The question is which strain along [010] under uniaxial stress brings the density of Pt2Ir2WMo3 (Pmm2) to 17.46 g/cm³, within 0.01 g/cm³. Calculations with PET-OMAD-S in UPET 0.3.1 answer it. The available settings are limited to 0, +1.2, +2.4 and +3.6 %.

Starting at 0 %, the calculation gives 17.55 g/cm³.

Stretching a crystal usually lowers its density. With the value too high, the next run uses +1.2 % and gives 17.46 g/cm³. This meets the target of 17.46 g/cm³ within tolerance, so no further runs are needed.